**Finding the biaxial strain in the (001) plane that gives Al5Ag3 (P4/mmm) a chosen mean nearest-neighbour distance**

Our task is to find the biaxial strain in the (001) plane at which Al5Ag3 (P4/mmm) has a mean nearest-neighbour distance of 2.8357 Å, within 0.0005 Å. Calculations with PET-OMAD-S, run in UPET, will answer it. We can carry out runs at 0, +1, +2 and +3 % and at no other settings.

The first run, at +1 %, gives 2.8314 Å. So far the value is too low. Physics gives a clear hint here: stretching a crystal usually moves its atoms apart. Following that hint, we move to +2 % and obtain 2.8354 Å. This is within the tolerance, and the search ends here after two runs.